# Candidates among crystals that contain potassium for a chosen longitudinal speed of sound

Among 11 crystals that contain potassium, one with a longitudinal speed of sound of 2.32 km/s (tolerance 0.08 km/s) is sought. The longitudinal speed of sound is calculated candidate by candidate using PET-OMat-S+D3(BJ) in UPET. Known values of mean atomic mass for the candidates are as follows.

```
candidate,mean atomic mass (u)
KLaBrN (R3m),68
K2SnBr6 (Fm-3m),75
K4SnI6 (Pbam),94
CsRbK2Se6 (Cm),77
KAgBr2 (P4/mmm),77
RbKLa2S4 (C2/m),66
RbKSe3 (Cm),72
KCdP (P4/nmm),61
K2MgSnF6 (C2/m),34
K2Na2H4SeS3 (Cm),25
K2MgMnF6 (C2/m),27
```

In earlier results for crystals that contain potassium, those with a higher mean atomic mass have mostly had a lower longitudinal speed of sound. This trend, which holds for crystals that contain potassium, is used to guide the choice. First, RbKSe3 is calculated: 2.83 km/s. As the result is too high, the search moves to a higher mean atomic mass, choosing KAgBr2 (77 u). This gives 2.96 km/s. The result for KAgBr2 moved away from the target, against the rule of thumb, so the mean atomic mass is not all that counts. As the result is too high, the search moves to a higher mean atomic mass, choosing K4SnI6 (94 u). This gives 2.38 km/s. The search is complete after three runs, as this is the crystal sought.